# Required biaxial strain in the (100) plane for a target band gap in Si3SnO8 (C2/m)

We need the biaxial strain in the (100) plane that brings the band gap of Si3SnO8 (C2/m) to 5.86 eV, within 0.02 eV. Runs are made with GLLB-SC in GPAW. Structures were not relaxed in these runs. They had been relaxed earlier with r2SCAN. Runs are possible at -0.5, 0, +0.5 and +1 % only.

We begin at 0 % and get 6.09 eV.

Above target. We try −0.5 % to learn which way to move. It gives 6.20 eV.

By a straight line through the last two results, the target lies at about +1.05 %. Closest setting: +1 %. It gives 5.87 eV.

That meets the target of 5.86 eV within the tolerance. No further runs are needed.